## Setting the ionisation energy of AlTlAsP (P3m1) by thickness of a film with (11-20) faces

The goal is the thickness of a film with (11-20) faces at which AlTlAsP (P3m1) has an ionisation energy of 5.259 eV, to within 0.020 eV. Each run uses PBEsol in GPAW 26.7.0. Calculations can be done for 4.1, 6.2, 8.2 and 10.3 Å and for no other setting.

The first setting tried is 8.2 Å. It yields 5.194 eV. This is too low. With a single run the direction is unknown, so we test 6.2 Å and get 5.252 eV. This meets the target, 5.259 eV, within the tolerance. The search took two runs.